### Finding the strain along [100] under uniaxial stress that gives HfI2F2 (Cmmm) a chosen volume per atom

For HfI2F2 (Cmmm), we look for the strain along [100] under uniaxial stress that gives a volume per atom of 31.4 Å³, to within 0.1 Å³. Each run is a SevenNet-l3i5+D3(BJ) calculation in SevenNet. We can carry out runs at -0.8, 0, +0.8 and +1.6 % and at no other settings.

The search opens with a run at 0 %, which gives 31.1 Å³.

So far the value is too low. Physics gives a clear hint here: stretching a crystal usually gives it more volume. Following that hint, we move to +0.8 % and obtain 31.4 Å³.

This result lies within the tolerance, which completes the search.